Screening crystals of space group P3m1 that contain nitrogen for a given band gap

Which of 12 crystals of space group P3m1 that contain nitrogen has a band gap of 2.506 eV, within 0.200 eV? To answer this, candidates are calculated one after another using mBJ in VASP. The crystal structures were relaxed beforehand with PBEsol, a different method from the one used for the values here.

For each candidate, the mean atomic mass is available in advance, as follows.

```
candidate	mean atomic mass (u)
Al2GaInN4	36.8
YAl2InN4	39.2
YScInN3	48.5
Al4GaBN6	22.7
B8PN7	13.5
YScAlN3	33.8
YScGaN3	40.9
MgSnN2	42.8
Al4InBN6	26.5
ScAl2InN4	33.7
ScAl2In3N6	44.0
ZnGeN2	41.5
```

For crystals of space group P3m1 that contain nitrogen, previous results indicate that the band gap is mostly smaller where the mean atomic mass is higher, and the search makes use of this. ScAl2In3N6 is taken first, and its band gap is 1.750 eV. The result lies below the target. The next choice, YAl2InN4, has a lower mean atomic mass of 39.2 u and gives 2.392 eV. This crystal is therefore the one being looked for.